The question for AlInAs2 (R3m) is at which pressure its minimum optical phonon frequency reaches 44 cm⁻¹, within 1 cm⁻¹. We are answering it with PBEsol calculations in VASP. The available settings are 0, 2, 4 and 8 GPa, and nothing in between can be run.

The first run, at 0 GPa, gives 53 cm⁻¹. A value that is too high from the very end of the range narrows things down to one side. Our next run therefore used 2 GPa, and it returned 48 cm⁻¹. Drawing a straight line through the last two results puts the target near 3.6 GPa. We ran the closest available setting, 4 GPa, and got 44 cm⁻¹. We are now within the tolerance of the target, so no further runs are needed. In total the search took three runs.